The aim was a pressure of -3.1 GPa for YN (rock salt), to within 0.2 GPa, by adjusting the uniaxial strain along z. The calculations used r2SCAN in the unnamed code. The available settings are limited to +0.5, +1, +1.5, +2, +2.5 and +3 %, so the answer has to be taken from among these.

At +1 %, the calculation gives -1.6 GPa. At this point the result is too high. It is known that stretching a crystal lowers the pressure in it, so the search moves to +2.5 %. This gives -3.8 GPa. Linearly, the target would be reached at about +2.02 %. The nearest setting available is +2 %, and it yields -3.1 GPa. This meets the target within the tolerance. The search is complete after three runs.